### Finding the share of Ge replaced by Si that sets the lattice parameter a of GeSnO4 (I4_1md)

At which share of Ge replaced by Si does the lattice parameter a of GeSnO4 (I4_1md) reach 6.517 Å, within 0.008 Å? Calculations with MACE-MPA-0+D3(BJ) in MACE 0.3.16 answer this. Only the values 0, 25, 50, 75 and 100 % can be sampled in the calculations.

The first run, at 75 %, gives 6.435 Å. The value is too low. A second run, at 50 %, is needed to see which way to go. It gives 6.473 Å. A linear estimate from the last two runs puts the target near 21 %. The closest setting is 25 %. It gives 6.512 Å. At 25 %, the value is 6.512 Å. This meets the target of 6.517 Å. The search took three runs.